RPBE calculations in GPAW are run one candidate at a time to find which of 12 crystals of space group P-4m2 has a minimum direct gap of 0.82 eV, within 0.07 eV. Values of the volume per atom from earlier calculations are collected below for all candidates.

```
candidate  volume per atom (Å³)
GaAlSb2                   30.91
CdZnS2                    23.77
Al2AsP                    22.66
MgHgS2                    25.84
CdHgS2                    27.57
NbAlO4                    10.32
LaNbO4                    13.21
Si3Sn                     24.39
Si3Ge                     21.68
Al2SbAs                   27.34
HgPbS2                    32.81
SiC3                       8.23
```

Guiding the choice here is a trend from earlier results for crystals of space group P-4m2, in which a larger volume per atom mostly comes with a smaller minimum direct gap. First, CdHgS2 is calculated, giving 0.35 eV. Too low. Next comes Si3Ge, whose volume per atom is smaller at 21.68 Å³, and it gives 0.78 eV. With the target of 0.82 eV met within the tolerance, this crystal is the one that was looked for.